**Worked example: a target maximum zone-centre phonon frequency without LO shift among crystals of space group F-43m**

Exercise: which of 11 crystals of space group F-43m has a maximum zone-centre phonon frequency without LO shift of 818.62 cm⁻¹, within 30.00 cm⁻¹? The maximum zone-centre phonon frequency without LO shift is calculated with PBEsol in SIESTA 5.4.2, one candidate at a time. Below, mean nearest-neighbour distance for each candidate, taken from earlier calculations.

```
candidate	mean nearest-neighbour distance (Å)
Li2AuGe	2.6746
LiMgPtSn	2.7863
ZnSeO4	1.9051
Zn4WO7	1.9161
Cu2AgSb	2.7681
CsRbInAgCl6	2.7679
HgSO4	1.6027
KMg2Ga	3.2180
Ni2CuSn	2.5672
LiInPtSn	2.8574
Li2AuBi	2.9101
```

For crystals of space group F-43m, earlier results show that those with a larger mean nearest-neighbour distance mostly have a lower maximum zone-centre phonon frequency without LO shift, so the choice follows mean nearest-neighbour distance.

The first candidate is Ni2CuSn, with a maximum zone-centre phonon frequency without LO shift of 228.50 cm⁻¹.

The result is below the target, so we move to a smaller mean nearest-neighbour distance and take HgSO4, at 1.6027 Å. Result: 1112.02 cm⁻¹.

Linear estimate from the last two results: a mean nearest-neighbour distance of about 1.9230 Å. The closest remaining candidate is Zn4WO7, at 1.9161 Å. It gives 801.35 cm⁻¹.

This is the crystal sought, found after three runs.